This problem asks for the pressure that brings the volume per atom of TiWN2 (R-3m) to 9.447 Å³, within 0.008 Å³. Each run is a PBEsol calculation in Quantum ESPRESSO. Runs are possible at 0, 1.5, 3 and 6 GPa, and at no intermediate or other setting.

The search begins at 0 GPa, where the result is 9.609 Å³. With the value too high, the choice of the next setting follows from physics: pressure lowers the volume per atom. The run at 3 GPa gives 9.529 Å³. A straight line through the last two runs reaches the target at about 6.1 GPa. The nearest available setting is 6 GPa, which gives 9.451 Å³. At 6 GPa, the value of 9.451 Å³ meets the target of 9.447 Å³, and the search is complete after three runs.